The aim was to find which of 13 films that contain oxygen had an electron affinity of 2.1 eV, within 0.1 eV. The electron affinity was calculated for one candidate at a time with PBEsol in GPAW. The calculations used structures relaxed beforehand with HSE06.

The table below records the band gap of each candidate, taken from earlier calculations.

| candidate | crystal structure | film | band gap (eV) |
|---|---|---|---|
| HfGeO4(101) | I4_1/a | 8.8 Å | 3.29 |
| NbAlO4(010) | P2_12_12 | 9.9 Å | 2.19 |
| ZrGe2O6(11-20) | P-31m | 9.8 Å | 3.52 |
| BeO(101) | P4_2/mnm | 9.3 Å | 6.04 |
| Li2O(311) | antifluorite | 9.7 Å | 2.89 |
| TeO2(100) | P4_12_12 | 12.1 Å | 2.86 |
| HfO2(110) | P2_1/c | 10.8 Å | 3.89 |
| TaGaO4(010) | P2/c | 16.7 Å | 3.10 |
| TiO2(101) | I4_1/amd | 14.0 Å | 2.31 |
| SrTa2O6(11-20) | P-31m | 7.9 Å | 4.11 |
| ScVO4(101) | I4_1/a | 13.2 Å | 2.56 |
| YTaO4(110) | C2/c | 4.7 Å | 4.36 |
| GaHO2(010) | Pnma | 5.9 Å | 2.96 |

The choice of candidates followed a trend seen in earlier results for films that contain oxygen: where the band gap was larger, the electron affinity was mostly smaller. The first calculation, for ScVO4(101), returned 4.0 eV. The result lay above the target. The next candidate, SrTa2O6(11-20), had a larger band gap (4.11 eV) and gave 3.4 eV. Above target, so the search moved to a larger band gap: YTaO4(110) (4.36 eV) gave 2.1 eV. This was the crystal sought, and the search for 2.1 eV ended after three runs.